Which of 13 crystals that contain nitrogen has a minimum direct gap of 1.046 eV, within 0.100 eV? To answer this, the minimum direct gap was calculated one candidate at a time using PBEsol in VASP 6.6.1. From earlier calculations, the mean nearest-neighbour distance is available for every candidate, as shown in the following table.

```
candidate    structure  mean nearest-neighbour distance (Å)
BNO4               I-4                               1.3962
HfZnGa2N4        I-42m                               1.9801
CaZrN2            R-3m                               2.3018
GaAlN2          Pca2_1                               1.9017
GaInN2          Pna2_1                               1.9963
YAl2N3            Immm                               2.0673
Al3P2N          Cmc2_1                               2.0666
ScIn5N6           P31m                               2.1296
Sc2GaInB2N6         C2                               1.7007
AlGaInN3        Cmc2_1                               1.9357
Al3BN4           P-43m                               1.7355
CaLi4N2       I4_1/amd                               2.0172
BaLi4N2       I4_1/amd                               2.0927
```

For crystals that contain nitrogen, earlier results indicate that a larger mean nearest-neighbour distance usually goes together with a smaller minimum direct gap. This helped in deciding which candidate to try.

The search begins with CaLi4N2, for which the calculation gives 1.573 eV. As this is too high, a crystal with a larger mean nearest-neighbour distance was needed, so BaLi4N2 (mean nearest-neighbour distance of 2.0927 Å) came next and gave 1.050 eV. Since this result lies within the tolerance, this crystal is the one being looked for, and the search was complete after two runs.